Here we search for the strain along [11-20] under uniaxial stress that gives HgCdTe2 (P3m1) a mean nearest-neighbour distance of 2.7870 Å, within 0.0009 Å, using Stillinger-Weber in LAMMPS. Only the settings -3, -2, -1 and 0 % are available for runs.

The search begins at 0 %, which gives 2.7988 Å. So far the result is too high. We know that stretching a crystal usually moves its atoms apart, so we move to -2 % and get 2.7876 Å. This is within the tolerance, so the search stops here.